Finding the strain along [001] under uniaxial stress that gives CrO3 (Ama2) the wanted transverse strain

We want the strain along [001] under uniaxial stress at which CrO3 (Ama2) has a transverse strain of 0.42 %, give or take 0.04 %. I used PET-OMAD-S+D3(BJ) in UPET to find it. I can only run it at -1.5, -0.75, +0.75 and +1.5 %.

Starting at -0.75 %, I got 0.18 %.

The current value is too low. The relevant fact here is that a crystal that is stretched in one direction usually shrinks across it. Following it, the next setting is -1.5 %. That run gives 0.42 %. This one is within the tolerance. The search is finished.